I search 12 crystals of space group Pm that contain sulfur for a formation energy of −0.537 eV/atom ± 0.020 eV/atom, calculating one candidate after another with PBE+D3(BJ) in VASP.

Known volumes per atom from earlier calculations, one per candidate:

| candidate | volume per atom (Å³) |
|---|---|
| Ti2Sn2Te3S5 | 23.74 |
| TaWMo2Se3S5 | 18.63 |
| Pt2TeSe2S | 20.43 |
| Bi2Sb2Se5S | 26.81 |
| TaSnSeS3 | 22.32 |
| Ti2W2SeS7 | 18.15 |
| Al3GaIn4Se5S3 | 25.80 |
| NbW2MoSe5S3 | 19.20 |
| Sb8Se3S9 | 24.13 |
| TaMoSe2S2 | 18.98 |
| Ga3In5Se5S3 | 26.40 |
| HfSnTeS3 | 25.00 |

Earlier results for crystals of space group Pm that contain sulfur show that those with a larger volume per atom mostly have a higher formation energy. I use this to guide the choice.

The search begins with Bi2Sb2Se5S, with a formation energy of −0.340 eV/atom. Above the target, so the next candidate should have a smaller volume per atom. Ti2Sn2Te3S5, at 23.74 Å³, gives −0.689 eV/atom. Drawing a straight line through the last two points, I expect the target at a volume per atom of roughly 25.08 Å³. I pick HfSnTeS3 (25.00 Å³) and get −0.901 eV/atom. For HfSnTeS3, the value went the wrong way, which shows that the volume per atom is only part of the picture. Since the value falls short, I move to a larger volume per atom and choose Ga3In5Se5S3 (26.40 Å³). The result is −0.527 eV/atom. That puts it within the tolerance of the target, so this is the crystal sought, found after four runs.